The task is set for AlAs (zinc blende). At which shear strain between [001] and [110] does its band gap come to 2.000 eV, within 0.010 eV? Calculations with HSE06 in VASP are used to answer this. Before these calculations, the structures had been relaxed with r2SCAN. The runs are limited to 0, +1.2, +2.4 and +3.6 %.

The search is started at 0 %. The result is 2.122 eV. Too high a value was returned by the first run. That run had been made at an extreme setting. For this reason the remaining candidates all lie on one side, and +2.4 % is taken next. The result is 2.003 eV. At +2.4 %, 2.003 eV is obtained. This meets the target of 2.000 eV. In all, two runs were made.